Task: among 8 crystals of space group Imm2, find one with a transverse speed of sound of 3.83 km/s, within 0.07 km/s. The transverse speed of sound is calculated one candidate at a time with PET-OMat-S in UPET 0.3.1. Earlier calculations give the mean nearest-neighbour distance of each candidate:

| candidate | mean nearest-neighbour distance (Å) |
|---|---|
| CoNiRuSi6 | 2.3479 |
| InFe6Pb5 | 2.6992 |
| GaIn4As2P3 | 2.5626 |
| AlGaInAs3 | 2.5249 |
| AlGa2P2N | 2.1831 |
| In3AsP2 | 2.5955 |
| TaNbWC3 | 2.1999 |
| MgZn3CdSe5 | 2.5238 |

Among crystals of space group Imm2, those with a larger mean nearest-neighbour distance mostly have a lower transverse speed of sound, according to earlier results. The choice follows that. Starting with AlGaInAs3 gives 2.63 km/s. To bring the value up, the next candidate has a smaller mean nearest-neighbour distance: TaNbWC3 (2.1999 Å). It returns 3.79 km/s. The search ends with TaNbWC3, at 3.79 km/s, after two runs.